Setting the lattice parameter c of ScTa2AlO8 (P2) by pressure

We need the pressure that brings the lattice parameter c of ScTa2AlO8 (P2) to 4.9668 Å, within 0.0050 Å. Runs are made with PBEsol in VASP 6.6.1. Results can be obtained only for 0, 4, 8 and 12 GPa.

We begin at 0 GPa and get 4.9980 Å. The last result was too high. The next step follows because pressure usually shortens the lattice parameters. It is 8 GPa, which gives 4.9347 Å. A straight line through the last two runs reaches the target at about 3.9 GPa. The nearest available setting is 4 GPa. It gives 4.9662 Å. The target was 4.9668 Å. This result is within the tolerance, so the search stops.